## Searching crystals of space group Cmmm for a crystal of given shear modulus

Out of 10 crystals of space group Cmmm, which has a shear modulus of 26.56 GPa, within 6.00 GPa? I computed candidates one after another with PET-OMAD-S in UPET. Previous calculations provide the volume per atom for each candidate, listed below.

```
candidate	volume per atom (Å³)
Zr3VC4	11.7
Ti2NbRu3	14.6
TiVSi2	13.4
Rb6BrCl5	30.1
Zr3Cu2Rh	16.9
TiTa	17.0
Li4BrCl3	17.2
NbMo3	15.8
ZrHf2TiN4	11.0
TiSi3O8	8.5
```

The choice uses a trend from earlier results for crystals of space group Cmmm: where the volume per atom is larger, the shear modulus is mostly lower.

First candidate NbMo3, result 79.95 GPa. Too high. A larger volume per atom should help, so Li4BrCl3 (17.2 Å³) comes next and yields 21.45 GPa. It matches 26.56 GPa, which ends the search after two runs.